# Finding a crystal with a specified band gap among crystals of space group P3m1

Among 10 crystals of space group P3m1, we seek one with a band gap of 0.44 eV within 0.06 eV. The calculations use AM05 as implemented in Elk, one candidate at a time. The geometries come from an earlier relaxation with r2SCAN.

We list the candidates together with their known mean atomic masses.

| candidate | mean atomic mass (u) |
|---|---|
| GaInSb2 | 107.02 |
| ZnHgSe2 | 105.98 |
| InCuPdBi | 123.44 |
| GaAlAs2 | 61.64 |
| Al3SbAs2 | 58.76 |
| Si3Sn2C | 55.61 |
| GaAlSb2 | 85.06 |
| GaAlP2 | 39.66 |
| Be2Hg2SeS3 | 74.29 |
| Zn3BeS4 | 41.67 |

Previous results on crystals of space group P3m1 indicate that the band gap is mostly smaller where the mean atomic mass is higher. The search relies on this trend.

1. We compute GaAlAs2 first and obtain 0.75 eV.
2. The result is too high. We therefore pick a crystal with a higher mean atomic mass: Be2Hg2SeS3, at 74.29 u. It gives 0.46 eV.

The search is complete after two runs, as this crystal meets the target within the tolerance.